I have 11 crystals of space group Pm-3m to choose from, and I want one with a longitudinal speed of sound of 4.66 km/s within 0.10 km/s. I compute the longitudinal speed of sound for one candidate at a time, with PET-MAD-S 1.6+D3(BJ) in UPET. Here are the known values of the mean nearest-neighbour distance for the candidates, taken from earlier calculations.

```
candidate  mean nearest-neighbour distance (Å)
Ba3SrF8                                 2.5742
Na3LiH4                                 2.2840
Na8Se3S                                 2.8458
Rb8Se3S                                 3.3868
Ca4Se3S                                 2.9228
Ag4I3Cl                                 2.9888
Rb8SeS3                                 3.3502
Na8SeS3                                 2.8100
Ba3CaH8                                 2.5249
Ba3CaBr8                                3.1780
BaSr3F8                                 2.5286
```

For crystals of space group Pm-3m, the longitudinal speed of sound is mostly lower where the mean nearest-neighbour distance is larger, according to earlier results. This guided my choice. First I calculated BaSr3F8, and the longitudinal speed of sound is 5.09 km/s. Since the result is too high, I moved to Ba3SrF8, whose mean nearest-neighbour distance is larger at 2.5742 Å. The result is 4.67 km/s. This is the crystal I was looking for, so the search ends after two runs.